Here the search runs over 12 crystals of two elements: the aim is a density of 16.3 g/cm³, within 0.3 g/cm³, and each candidate is calculated on its own with LDA in JDFTx. What we do know beforehand is the mean atomic mass of every candidate, as follows.

| candidate | mean atomic mass (u) |
|---|---|
| AlFe (CsCl type) | 41.41 |
| ScAl3 (Cu3Au type) | 31.48 |
| AlNi (CsCl type) | 42.84 |
| AlN (wurtzite) | 20.49 |
| WC (WC type) | 97.93 |
| KBr (rock salt) | 59.50 |
| InAs (wurtzite) | 94.87 |
| Na2Te (antifluorite) | 57.86 |
| MgTe (wurtzite) | 75.95 |
| InBi (P4/nmm) | 161.90 |
| BaH2 (P6_3/mmc) | 46.45 |
| CaC2 (I4/mmm) | 21.37 |

Earlier results for crystals of two elements show that those with a higher mean atomic mass mostly have a higher density as well, which helps to guide the choice.

For AlN, the first crystal calculated, the density is 3.4 g/cm³. Too low, so we turn to a higher mean atomic mass, choosing WC (97.93 u), which gives 16.1 g/cm³. With that result, the search has found its crystal, after two runs.